### Selection of a crystal from crystals that contain gallium by its band gap

Using PBE+D3(BJ) in SIESTA 5.4.2, we compute the band gap of 11 crystals that contain gallium one by one until a candidate reaches 0.4 eV within 0.1 eV.

The table below gives the volume per atom of every candidate from earlier calculations.

```
candidate             volume per atom (Å³)
GaInSe2 (Pmn2_1)                     27.53
GaSb (zinc blende)                   29.36
GaInAsN (I2_12_12_1)                 19.27
Ga7SbAs2P4 (Cm)                      22.40
AlGaIn2Sb2As2 (Pmm2)                 29.09
ZnGa2Se4 (Aem2)                      24.19
Ga2SbAs (P-4m2)                      26.24
GaIn3As4 (R3m)                       27.71
Ga2TeSe (P-6m2)                      27.89
GaAgCl4 (C2/m)                       23.22
Zn2Al3GaO8 (R-3m)                     9.88
```

The choice of candidates follows a trend seen in earlier results for crystals that contain gallium. In these, a larger volume per atom usually comes with a smaller band gap. Zn2Al3GaO8 comes first, with a calculated band gap of 3.6 eV. A larger volume per atom should lower the result, so we calculate GaInSe2, with 27.53 Å³, and find 0.4 eV. This crystal fulfils the criterion, which concludes the search.